# Finding the biaxial strain in the (001) plane at which SrCl2 (fluorite) reaches a target density

To answer at which biaxial strain in the (001) plane the density of SrCl2 (fluorite) reaches 3.113 g/cm³ within 0.007 g/cm³, runs with PBEsol in GPAW 26.7.0 are carried out. Within this work, runs are possible at 0, +1, +2 and +3 % and at no other settings.

With 0 % as the first setting, the result is 3.202 g/cm³.
It is known that stretching a crystal usually lowers its density. With the present value too high, the next run therefore uses +2 %, which yields 3.112 g/cm³.
The tolerance is satisfied at this point, which concludes the search.